Control of band gap in Ba2ZrO4 (I4/mmm) by strain along [110] under uniaxial stress

At which strain along [110] under uniaxial stress does the band gap of Ba2ZrO4 (I4/mmm) reach 3.05 eV, within 0.01 eV? This is answered by calculations with PBE in Quantum ESPRESSO. For this question, the available settings are -3, -1.5, 0, +1.5 and +3 % only.

We begin at 0 %, which yields 3.10 eV. This is too high. One run does not show which direction to take, so a second run is made at -3 %, giving 3.19 eV.

A linear estimate gives about +1.7 %. The next run uses the nearest available setting, +1.5 %, and yields 3.06 eV. Since this value is within the tolerance, no further run is needed. In total, the search took three runs.